Task: find the pressure at which the mean nearest-neighbour distance of Nb3Mo3C4 (P4mm) reaches 2.104 Å, within 0.001 Å. Calculations with r2SCAN in VASP 6.6.1. Runs are available only at 0, 2.5, 5 and 7.5 GPa.

Start at 5 GPa. Result: 2.096 Å.

0 GPa was chosen next because pressure usually brings the atoms closer together and the value so far is too low. It gives 2.104 Å.

That meets the tolerance. No further runs needed.